Screening crystals that contain oxygen for a chosen minimum direct gap

The task is to find which of 13 crystals that contain oxygen reaches a minimum direct gap of 1.030 eV ±0.090 eV. Candidates are run one by one with vdW-DF in SIESTA 5.4.2. All structures had been relaxed with PBE+D3(BJ) before these runs. The table gives the mean atomic mass, known beforehand for all candidates.

| candidate | mean atomic mass (u) |
|---|---|
| MgSnO3 (P4mm) | 38.20 |
| CdSn5O6 (Cm) | 66.83 |
| LaAlO3 (R3m) | 42.78 |
| MgZrO3 (P4mm) | 32.71 |
| YAlO3 (R3m) | 32.78 |
| ScAlO3 (P3m1) | 23.99 |
| MgTiO3 (P4mm) | 24.03 |
| LaBiS2O (P4/nmm) | 85.60 |
| CrMoO6 (Pm) | 30.49 |
| HgSiO3 (C2/m) | 55.33 |
| CdSiO3 (C2/m) | 37.70 |
| MgSn5O6 (Cm) | 59.49 |
| MgSn3O4 (Amm2) | 55.55 |

Going by past results for crystals that contain oxygen, those with a higher mean atomic mass mostly show a smaller minimum direct gap, and the candidate is chosen accordingly.

Starting with YAlO3: 2.406 eV. Above the target. A higher mean atomic mass is tried with MgSn5O6 (59.49 u), which gives 1.420 eV. A straight line through the last two results puts the target at a mean atomic mass of about 70.05 u. Closest among those left is CdSn5O6 (66.83 u), which gives 1.327 eV. Too high. A higher mean atomic mass should help, so LaBiS2O (85.60 u) comes next and yields 0.944 eV. So this one matches 1.030 eV, and the search ends here.